We looked for a surface energy of 0.42 J/m², within 0.01 J/m², among 14 films with (100) faces that contain tellurium. One candidate at a time was calculated with Stillinger-Weber in LAMMPS.

The table below lists the mean nearest-neighbour distance of each candidate, taken from earlier calculations.

```
candidate        crystal structure    film  mean nearest-neighbour distance (Å)
HgTe(100)              zinc blende  11.5 Å                               2.7972
Zn5Te2Se3(100)                Imm2   8.2 Å                               2.4960
Zn4CdTe4S(100)                Imm2   8.7 Å                               2.5479
Zn3Te2S(100)                 I-4m2   6.3 Å                               2.5035
Cd2TeSe(100)                Pmn2_1   8.9 Å                               2.6677
Zn4CdTe4Se(100)               Imm2   8.6 Å                               2.5875
Zn6TeSe3S2(100)                 C2  17.9 Å                               2.4138
Cd5TeSe2S2(100)               Imm2   8.6 Å                               2.5840
Zn3Te2Se(100)                 Imm2   8.4 Å                               2.5239
Zn5TeSe2S2(100)              I-4m2   8.1 Å                               2.4238
ZnHg2TeS2(100)                Imm2   6.4 Å                               2.4739
Zn5Te4Se(100)                 Imm2   8.5 Å                               2.5699
Zn4HgTeSe4(100)               Imm2   8.4 Å                               2.4947
Zn6Te5Se(100)                   C2   6.4 Å                               2.5698
```

Earlier results for films with (100) faces that contain tellurium show that those with a larger mean nearest-neighbour distance mostly have a lower surface energy. This trend guides the choice of candidates.

1. We started with Zn5Te2Se3(100), which gave 0.82 J/m².
2. With the result above the target, we turned to Cd2TeSe(100), whose mean nearest-neighbour distance of 2.6677 Å is larger. It yielded 0.66 J/m².
3. To lower the result, the next candidate needed a larger mean nearest-neighbour distance. HgTe(100), with 2.7972 Å, gave 0.42 J/m².

It is therefore the crystal that was looked for. The search required three runs.